Setting the Fermi velocity of Hg (P6/mmm) by strain along [0001] under uniaxial stress

We looked for the strain along [0001] under uniaxial stress that brings the Fermi velocity of Hg (P6/mmm) to 10.233 ×10⁵ m/s (tolerance 0.040 ×10⁵ m/s), calculating with LDA in FLEUR MaX-R8.1. Relaxation of the structures had been done with r2SCAN ahead of these runs. Only -1.6, -0.8, 0, +0.8 and +1.6 % can be used as settings for the runs.

We started at 0 %, which gives 10.154 ×10⁵ m/s.

Too low, but a single run gives no direction, so we added a run at +0.8 %. It gives 9.920 ×10⁵ m/s.

This went in the wrong direction. Turning to the other side, the run at -1.6 % gives 10.576 ×10⁵ m/s.

Since -1.6 % and 0 % bracket the target, the next run is at -0.8 %, which gives 10.374 ×10⁵ m/s.

No setting meets the tolerance. The target of 10.233 ×10⁵ m/s lies between the results for the neighbouring settings -0.8 % and 0 %, but neither is close enough. The closer is 0 %, at 10.154 ×10⁵ m/s. A straight line between the two results reaches the target at about -0.29 %.

The table below summarises each run in turn, in the order carried out.

```
strain (%)	mean Fermi velocity (×10⁵ m/s)
0	10.154
0.8	9.920
-1.6	10.576
-0.8	10.374
```